**Screening crystals that contain germanium by elastic constant C44**

Task: among 9 crystals that contain germanium, find one with an elastic constant C44 of 46 GPa, within 2 GPa. I compute one candidate at a time, using MACE-MPA-0 in MACE.

Known formation energies of the candidates, from earlier calculations:

```json
[
  {"candidate": "Cr2AlGe (P6_3/mmc)", "formation energy (eV/atom)": 0.1680},
  {"candidate": "Be2GeSnAs4 (I-4)", "formation energy (eV/atom)": -0.1738},
  {"candidate": "Ni2Ir2SiGe (P-6m2)", "formation energy (eV/atom)": -0.2882},
  {"candidate": "Ti2NiPtGe2 (R3m)", "formation energy (eV/atom)": -0.7214},
  {"candidate": "Ti2SiGe (P4/mmm)", "formation energy (eV/atom)": -0.4730},
  {"candidate": "CuGeSbSe (R3m)", "formation energy (eV/atom)": -0.1138},
  {"candidate": "Co2NiGe (Heusler)", "formation energy (eV/atom)": -0.0903},
  {"candidate": "ZrSi5Ge2C4 (R3)", "formation energy (eV/atom)": 0.1035},
  {"candidate": "V3Ge2Sn2C3 (P3m1)", "formation energy (eV/atom)": 0.5096}
]
```

Among crystals that contain germanium, a higher formation energy has mostly gone with a lower elastic constant C44 in earlier results. This guides my choice.

CuGeSbSe comes first. It gives 16 GPa.

Too low a result was obtained, and the next candidate, Ti2SiGe, was picked for its lower formation energy of -0.4730 eV/atom. Its result is 49 GPa.

Too high. Moving to a higher formation energy, the next choice is Ni2Ir2SiGe (-0.2882 eV/atom), which yields 68 GPa.

Ni2Ir2SiGe went the wrong way, contrary to the rule of thumb. The formation energy does not decide everything. The search goes on. Since the value lies above the target, we move to a higher formation energy and take Be2GeSnAs4, at -0.1738 eV/atom. It yields 45 GPa.

So this is the one, and I stop here.